Target: a minimum optical phonon frequency of 65.01 cm⁻¹ within 2.00 cm⁻¹ for Ba2LaNbO6 (C2/m). Variable: biaxial strain in the (001) plane. Calculations: PBEsol, the unnamed code. Restriction: the setting is limited to -3.6, -2.4, -1.2 and 0 %.

The first run is at -1.2 % and gives 76.94 cm⁻¹. Since the value is too high and one run cannot show the direction, the next run is at -3.6 %. It gives 99.88 cm⁻¹. The last two runs, joined by a straight line, put the target near 0.0 %. Run at 0 %, the closest available: 64.32 cm⁻¹. That meets the target of 65.01 cm⁻¹ within the tolerance, so no further run is needed.